The question is which of 10 crystals that contain silver has a shear modulus of 25.90 GPa, within 3.00 GPa. The shear modulus is calculated with PET-OMat-S in UPET, one candidate at a time.

Here is the formation energy for each candidate, taken from earlier calculations:

| candidate | formation energy (eV/atom) |
|---|---|
| AgAuPdSn (Pm) | -0.2250 |
| AgRu3 (Cu3Au type) | 0.6072 |
| Ni3Ag3Sn2 (P-4m2) | 0.0004 |
| AgIrW2 (Pmm2) | 0.2448 |
| NaLi4Ag3Se4 (P-43m) | -0.7772 |
| Ni2AgSn (Heusler) | -0.0515 |
| In2CuAgSe4 (Ama2) | -0.3931 |
| Co2AgRh (P3m1) | 0.1900 |
| NiAg2Sn (P4/nmm) | -0.0256 |
| MgCuAgSiSe4 (I-4) | -0.5138 |

The choice is guided by a trend seen in earlier results for crystals that contain silver: a higher formation energy mostly goes with a higher shear modulus.

1. First up is MgCuAgSiSe4, which gives 19.37 GPa.
2. The value falls short, so the choice falls on In2CuAgSe4, which has a higher formation energy of -0.3931 eV/atom. It gives 15.40 GPa.
3. That moved away from the target for In2CuAgSe4, so the rule based on formation energy clearly has limits. With the last result too low, AgAuPdSn follows (formation energy -0.2250 eV/atom, which is higher), and it gives 19.30 GPa.
4. A straight line through the last two results puts the target at a formation energy of about 0.0595 eV/atom. Of those left, Ni3Ag3Sn2 comes nearest (0.0004 eV/atom), and it gives 23.11 GPa.

With that, the search is over, since this crystal meets the target within tolerance.